## Identification of a crystal with a specified volume per atom among crystals of space group P4/mmm

For 12 crystals of space group P4/mmm, the task is to find one whose volume per atom equals 13.2 Å³ within 0.7 Å³, by calculating the volume per atom of single candidates in VASP with PBE.

The mean atomic mass of each candidate is already known and is listed below.

```
candidate    mean atomic mass (u)
InCu2Sb                        91
Ba2ZnHgO4                      76
KTi2BiSe6                      82
KScFe2O4                       32
Ti2Al2RhRu3                    69
Rb2CuBiCl6                     66
SmEr3Fe8As8                    85
K2FeAuH6                       34
Ba3CaN2O                       71
Fe3Ni2                         57
BaCaNb2O6                      46
Cs2LuAuI6                     140
```

In earlier results for crystals of space group P4/mmm, the mean atomic mass and the volume per atom mostly rise together: a higher mean atomic mass goes with a larger volume per atom. This trend is used in selecting the next candidate.

Starting with SmEr3Fe8As8, a value of 15.8 Å³ was obtained.

Since the value was above the target, KTi2BiSe6 was tried next, with a lower mean atomic mass of 82 u. The result was 25.7 Å³.

This step, with KTi2BiSe6, went the wrong way despite the rule of thumb, and the mean atomic mass alone clearly does not settle the matter. The search is continued. To bring the value down, the search moved to a lower mean atomic mass: BaCaNb2O6, with 46 u, gave 13.5 Å³.

This is within the tolerance of the target, so this crystal is the one sought, and the search was ended after three runs.